Matching a target shear modulus within a set of crystals of four elements

Using MACE-MPA-0 in MACE, we look for a crystal with a shear modulus of 36 GPa, within 2 GPa, among 11 crystals of four elements. The candidates are calculated one by one.

The table below lists the volume per atom for each candidate, taken from earlier calculations.

| candidate | volume per atom (Å³) |
|---|---|
| MgZn4CoO6 (P3m1) | 12.34 |
| AlNiCuRu (P4mm) | 12.41 |
| YAl4InN6 (Cm) | 12.61 |
| Si4Ge2PbC3 (P3m1) | 15.59 |
| HfTi3Al2C2 (P3m1) | 14.60 |
| In3CuAu2Sn6 (Cm) | 26.27 |
| Y2ScNbO7 (Cm) | 16.36 |
| Ti2Co3PtIr2 (C2/m) | 13.50 |
| Si2GeSn3N8 (Pm) | 13.83 |
| KBa2BrO6 (Fm-3m) | 15.46 |
| Co3PtSi2Ge2 (Amm2) | 12.85 |

To choose the next candidate, we use a trend seen in earlier results for crystals of four elements: those with a larger volume per atom mostly have a lower shear modulus.

The first candidate is Co3PtSi2Ge2, and its shear modulus comes out as 52 GPa. Since we are above the target, we move to a larger volume per atom and try KBa2BrO6, with a volume per atom of 15.46 Å³. This gives 36 GPa. This is within the tolerance, so this crystal is the one we were looking for.